**Which share of K replaced by Cs gives the wanted mean nearest-neighbour distance for KCl (rock salt)**

The task is to find the share of K replaced by Cs at which the mean nearest-neighbour distance of KCl (rock salt) reaches 3.33 Å, within 0.02 Å. Calculations with PBEsol in VASP 6.6.1 answer it. Settings are fixed in advance. They are 0, 25, 50, 75 and 100 %, and runs are possible at these only.

The search starts at 75 %. The result is 3.39 Å.
That is too high. The direction is not yet known. A second run goes at 100 %. It gives 3.45 Å.
A straight line through the last two runs reaches the target at about 50 %. The nearest available setting is 50 %. It gives 3.32 Å.
This lies within the tolerance. The search took three runs.